### A crystal with a chosen electron affinity among films that contain gallium

Finding which of the 10 films that contain gallium has an electron affinity of 3.38 eV, within 0.03 eV, meant calculating the candidates one after the other, which I did with PBE0@PBE in GPAW. The crystal structures themselves had been relaxed beforehand with r2SCAN. Earlier calculations give the band gap for every candidate, and I have collected these in the following table.

```
candidate          crystal structure    film  band gap (eV)
GaAs(0001)                      R-3m   6.7 Å           2.09
AlGaIn2P4(010)                    Cm   8.1 Å           2.73
Al2GaInSbAs3(010)                 Cm  10.4 Å           2.04
Ga3As2P(100)                   I-4m2  10.0 Å           2.15
GaN(110)                 zinc blende   9.5 Å           3.44
Ga3AlN4(010)                      Cm   7.9 Å           3.90
Al2GaInN4(100)                   I-4   6.8 Å           1.95
AgGaS2(110)                    I-42d   6.1 Å           3.77
GaB2As3(100)                    Imm2   7.2 Å           1.88
AlGa4InN6(010)                    Cm   9.8 Å           3.58
```

Among films that contain gallium, a larger band gap has mostly gone with a smaller electron affinity in earlier results, which helped decide which candidate to try.

For GaN(110), the first one I calculated, the result was 3.49 eV. To bring the value down, the next candidate needed a larger band gap, so I took Ga3AlN4(010) (3.90 eV), which gave 3.06 eV. A linear estimate from the last two results gives a band gap of roughly 3.56 eV, so I took AlGa4InN6(010), the nearest of those left at 3.58 eV, and got 3.61 eV. A straight line through the last two results puts the target at a band gap of about 3.71 eV. Of the crystals left, AgGaS2(110) comes nearest, at 3.77 eV, and it gave 3.39 eV. This is therefore the crystal the search was meant to find, reached after four runs.